**Setting the mean nearest-neighbour distance of LuScAl2O6 (Pmma) by pressure**

Using UPET 0.3.1 at the PET-OMAD-S level, we searched for the pressure giving LuScAl2O6 (Pmma) a mean nearest-neighbour distance of 1.931 Å, within 0.001 Å. We can carry out calculations at 0, 2, 4 and 6 GPa, and at no other settings.

At 6 GPa the result is 1.913 Å. So far the result is too low, and pressure usually brings the atoms closer together. That points to 2 GPa, which gives 1.925 Å.

Linearly, the target should lie near 0.0 GPa. The closest setting available is 0 GPa, and it gives 1.931 Å. Close enough to 1.931 Å, so the search is complete.

The table below summarises each run in turn, in the order carried out.

| pressure (GPa) | mean nearest-neighbour distance (Å) |
|---|---|
| 6 | 1.913 |
| 2 | 1.925 |
| 0 | 1.931 |